A target refractive index among crystals that contain germanium

Among 11 crystals that contain germanium, we look for one with a refractive index of 2.125, within 0.010. The refractive index is calculated for one candidate at a time with PBE in the unnamed code. Earlier calculations already provide the band gap of each candidate, as listed below.

```
candidate,band gap (eV)
ZnGeN2 (P2_1/c),1.475
Si2GeN4 (P2_1/m),3.458
GeC (zinc blende),1.651
Ge3N4 (P6_3/m),1.822
Si5GeN8 (Pm),3.901
Si9Ge3N16 (P1),3.733
K2Na2GeSe4 (Fddd),1.454
Zn2SiGeN4 (P2_1),2.233
Si4GePbN8 (Pm),1.429
MgGeN2 (Pna2_1),2.613
Hf3Ge3N8 (P-6),1.497
```

Previous results for crystals that contain germanium point to a pattern. Those with a larger band gap tend to have a lower refractive index, and this pattern steers the search.

We start with Ge3N4. Its refractive index is 2.293. This is too high, so the next candidate should have a larger band gap: MgGeN2, with 2.613 eV. It gives 2.255. The last result lies above the target, which calls for a larger band gap. The candidate Si2GeN4, at 3.458 eV, yields 2.136. Following a straight line through the latest pair of results gives a band gap of about 3.536 eV. At 3.733 eV, Si9Ge3N16 is the closest candidate left, and it gives 2.125. With this, the target of 2.125 is met within the tolerance, and the search among the crystals is over.